We want to know the strain along [0001] under uniaxial stress for which the volume per atom of Mg8SeS7 (P3m1) comes to 23.451 Å³ within 0.010 Å³. Calculations with PET-OMat-S, carried out in UPET 0.3.1, will tell us. Only -1, -0.5, 0, +0.5 and +1 % are available as settings for the runs, and any answer must be chosen from among them.

A first run at +0.5 % gives a value of 23.602 Å³. Since the value is too high and stretching a crystal usually gives it more volume, there is no need to test settings on the other side. The next run, at 0 %, produces 23.552 Å³. If we draw a straight line through the two most recent results, it meets the target near −1.01 %. We therefore run at −1 %, the closest setting we can use, and get 23.451 Å³. This result is within the tolerance, which completes the search.